At which pressure does the lattice parameter c of WGeO4 (P4/mmm) reach 4.894 Å, within 0.004 Å? I answered this with r2SCAN calculations in VASP. I have 0, 3, 6 and 12 GPa to choose from when setting up runs, and nothing in between.

At 0 GPa the result is 4.913 Å. The result so far is too high. Since pressure usually shortens the lattice parameters, I moved to 6 GPa, which gives 4.875 Å. From a linear estimate over the last two runs, the target should be near 3.0 GPa. The nearest setting I can use is 3 GPa: 4.893 Å. This meets the target of 4.894 Å within the tolerance, and I stopped after three runs.